Adjusting pressure to bring LaP (rock salt) to a target bulk modulus

I search for the pressure that gives LaP (rock salt) a bulk modulus of 107.33 GPa (tolerance 1.00 GPa), calculating with PBEsol in VASP. My calculations are restricted to 0, 2, 4, 6 and 8 GPa, so the answer has to come from those runs.

Starting point: 0 GPa, giving 78.01 GPa.

My first run was at one end of the range of settings, and its value came out too low. That leaves only settings on one side, so I ran 4 GPa next. It gives 93.10 GPa.

A straight line through the last two runs reaches the target at about 7.8 GPa. The nearest available setting is 8 GPa, which gives 107.51 GPa.

That is within the tolerance, so I stop here after three runs.